The goal is a crystal with a change in volume per atom of -3.0 %, within 0.1 %, from among 10 point defects in crystals that contain selenium. Each candidate is computed separately using PBEsol in VASP 6.6.1. For each candidate, the distance to the site's neighbours is already available from previous calculations.

| candidate | crystal structure | defect | mean distance to neighbours (Å) |
|---|---|---|---|
| MgCdSeS | R3m | 14.3% Br | 2.8079 |
| Pb3TeSeS | P3m1 | Ga-doped, cell of 24 atoms | 2.8456 |
| In2SeS | Pmn2_1 | 12.5% N | 2.1271 |
| MgHgSe2 | P3m1 | 5.56% Sb | 2.7435 |
| Zn3CdTe2Se2 | Pm | Ga-doped, cell of 32 atoms | 2.6614 |
| MnSe | rock salt | Te-doped, cell of 28 atoms | 2.8035 |
| Sn4Se3S5 | R3m | Nb-doped, cell of 24 atoms | 2.5401 |
| Zn4SeS3 | P3m1 | 8.33% As | 2.3787 |
| MgAl2Se2S2 | I4_1md | 12.5% Cl | 2.6754 |
| Zn3Hg2Se3S2 | R3m | Ga-doped, cell of 30 atoms | 2.3491 |

Among point defects in crystals that contain selenium, a larger distance to the site's neighbours has mostly gone with a larger change in volume per atom in earlier results. The choice of candidates follows this.

1. The first candidate is Ga-doped Pb3TeSeS. Its change in volume per atom comes out as -2.0 %.
2. The result exceeds the target. The next candidate should have a smaller distance to the site's neighbours, and MgAl2Se2S2 with 12.5% Cl, at 2.6754 Å, is chosen. It yields 1.0 %.
3. The result for MgAl2Se2S2 with 12.5% Cl moved away from the target, against the rule of thumb. The distance to the site's neighbours is evidently not all that counts. The search continues. Since the value is too high, the search moves to a smaller distance to the site's neighbours. In2SeS with 12.5% N, with 2.1271 Å, gives -3.0 %.

The search is complete. This crystal is the one that was looked for.